The target is a band gap of 2.088 eV ± 0.020 eV for SiGe3Sn2N8 (Cm). The required strain along [001] under uniaxial stress is found from HSE06@PBE runs in GPAW 26.7.0. All crystal structures had been relaxed with PBEsol prior to these calculations. Calculations are available only at -2.4, -1.2, 0, +1.2 and +2.4 %.

Starting at 0 % gives 2.336 eV. Too high, but the trend is not yet known. A second run at +2.4 % yields 2.094 eV. This satisfies the tolerance, and the search is complete after two runs.